Which of 11 crystals that contain selenium has a mean nearest-neighbour distance of 2.588 Å, within 0.007 Å? We calculated the mean nearest-neighbour distance with rev-vdW-DF2 in CP2K, one candidate at a time.

The mean atomic mass of each candidate is already known and is listed below.

```
candidate    structure  mean atomic mass (u)
NbMoSe4          P-6m2                 84.12
MgSnTeSe         P-6m2                 87.40
PtSn2Se6         P-3m1                100.70
WMo3Te6Se2        P3m1                116.27
Zr2SeS3             Cm                 59.60
HfTaSe4           P2/m                112.55
HgSnTeSe         P-6m2                131.47
ZrHf2Te2Se4       C2/m                113.25
InSe              C2/m                 96.90
Cd6Te3Se2S        P3m1                103.94
HfSeS               Cm                 96.51
```

The choice of candidates was guided by earlier results for crystals that contain selenium, in which a higher mean atomic mass mostly goes with a larger mean nearest-neighbour distance. The calculation for HfTaSe4, taken first, gives 2.625 Å. As the result exceeds the target, we turned to a crystal with a lower mean atomic mass, namely Cd6Te3Se2S (103.94 u), which yields 2.697 Å. The outcome for Cd6Te3Se2S does not follow the rule of thumb, suggesting that the mean atomic mass accounts for only part of the variation. To lower the result, we selected a crystal with a lower mean atomic mass: NbMoSe4, at 84.12 u. Its calculation yields 2.585 Å. The search concludes with NbMoSe4, whose value of 2.585 Å meets the target after three runs.